Picking out one of the crystals of space group P3m1 by its Young's modulus

Suppose we want a crystal with a Young's modulus of 91.87 GPa, give or take 3.00 GPa, among 13 crystals of space group P3m1. We calculate the Young's modulus of the candidates one by one with EAM, using LAMMPS. The table below lists the mean nearest-neighbour distance for each candidate, taken from earlier calculations.

```json
[
  {"candidate": "Co2Ni3Pd", "mean nearest-neighbour distance (Å)": 2.5026},
  {"candidate": "Fe2Co5Ni3", "mean nearest-neighbour distance (Å)": 2.5026},
  {"candidate": "Fe2Co5Cu3", "mean nearest-neighbour distance (Å)": 2.5105},
  {"candidate": "Fe2Co5Pd3", "mean nearest-neighbour distance (Å)": 2.5338},
  {"candidate": "CoCuPt", "mean nearest-neighbour distance (Å)": 2.5448},
  {"candidate": "Co3Cu4Pt", "mean nearest-neighbour distance (Å)": 2.5139},
  {"candidate": "Co5Ni4Pt", "mean nearest-neighbour distance (Å)": 2.4903},
  {"candidate": "Fe2Co5Pt3", "mean nearest-neighbour distance (Å)": 2.5248},
  {"candidate": "TiAlCu", "mean nearest-neighbour distance (Å)": 2.7231},
  {"candidate": "TiAlAg", "mean nearest-neighbour distance (Å)": 2.8943},
  {"candidate": "Co11Pd3", "mean nearest-neighbour distance (Å)": 2.5113},
  {"candidate": "Co10NiAg", "mean nearest-neighbour distance (Å)": 2.4996},
  {"candidate": "AlCo3Cu4", "mean nearest-neighbour distance (Å)": 2.5194}
]
```

Earlier results for crystals of space group P3m1 show that those with a larger mean nearest-neighbour distance mostly have a lower Young's modulus. We used this to guide our choice of candidates. We begin the search with Fe2Co5Ni3 and obtain a Young's modulus of 159.74 GPa. We need to bring the value down, so the next crystal should have a larger mean nearest-neighbour distance. We pick TiAlCu (2.7231 Å) and get 87.95 GPa. That is too low. The next candidate should have a smaller mean nearest-neighbour distance, so we choose CoCuPt, with 2.5448 Å, and obtain 136.71 GPa. At this point the search comes to an end. The rule and the results so far call for a mean nearest-neighbour distance between 2.5448 Å and 2.7231 Å, but every candidate still untried lies outside that range. The closest value obtained was 87.95 GPa, for TiAlCu.